Selecting from point defects in crystals that contain oxygen by change in volume per atom

Which of 13 point defects in crystals that contain oxygen has a change in volume per atom of 2.73 %, within 0.20 %? To answer this, we calculate the change in volume per atom with PBEsol in the unnamed code, one candidate at a time. The following table shows the distance to the site's neighbours of the candidates, as found in earlier calculations.

```
candidate   crystal structure                      defect  mean distance to neighbours (Å)
HfTi2WO8                 Pmm2  Bi-doped, cell of 24 atoms                             2.25
Mg2VO4                 spinel  Cl-doped, cell of 28 atoms                             2.27
LaN3O6                    R3m  Sr-doped, cell of 50 atoms                             2.65
ZrO2                 P4_2/nmc  Mn-doped, cell of 24 atoms                             1.89
MgZn4Cd3O8                 Cm                    12.5% Cu                             1.99
TaNbO5                   P2/m   V-doped, cell of 28 atoms                             1.95
ZrSiO4               I4_1/amd  Sb-doped, cell of 48 atoms                             2.24
Al2O3                    C2/m  As-doped, cell of 60 atoms                             2.38
CaSO4                    Cmcm   Y-doped, cell of 48 atoms                             2.45
ScGa2InO6               P-3m1  Pb-doped, cell of 30 atoms                             2.19
MgZn4O5                  C2/m  Ni-doped, cell of 30 atoms                             2.11
Ba3HfTi2O9               Cmm2   F-doped, cell of 30 atoms                             2.12
Al2CuO4                spinel   F-doped, cell of 28 atoms                             2.12
```

Since earlier results for point defects in crystals that contain oxygen show that a larger distance to the site's neighbours mostly goes with a larger change in volume per atom, we can use the distance to the site's neighbours to guide the choice.

We begin with V-doped TaNbO5. Its change in volume per atom comes out as −1.95 %. That is too low, so the next candidate should have a larger distance to the site's neighbours: As-doped Al2O3, at 2.38 Å. It gives 2.68 %. With this result the search ends: this crystal is the one that was looked for.